This brief looks among 11 crystals that contain arsenic for one with a density of 4.9 g/cm³, with a tolerance of 0.1 g/cm³. Runs use SevenNet-l3i5 in SevenNet 0.13.0, one candidate at a time.

For guidance, here is the mean atomic mass of each candidate, known beforehand.

| candidate | structure | mean atomic mass (u) |
|---|---|---|
| Sb2AsPO10 | C2 | 36 |
| Al3GaInAs5 | Cm | 64 |
| Ga6As5P | P3m1 | 69 |
| ZnCdSi2As4 | I-4 | 67 |
| BiSb5As6 | Cm | 106 |
| GaB3Sb2As2 | P3m1 | 62 |
| Ga5As4P | R3m | 68 |
| GaIn3As2N2 | Pm | 74 |
| Cd4Si3GeAs4P4 | P1 | 64 |
| AlInAsP | Pm | 62 |
| Ga8AsP7 | F-43m | 53 |

For crystals that contain arsenic, earlier results show mean atomic mass and density mostly rising together: a higher mean atomic mass usually means a higher density. I pick candidates accordingly.

1. First, Ga8AsP7: 4.2 g/cm³.
2. That is too low, so I turn to a crystal with a higher mean atomic mass: Ga6As5P, at 69 u. It gives 4.9 g/cm³.

This is the crystal I was looking for, so the search ends here.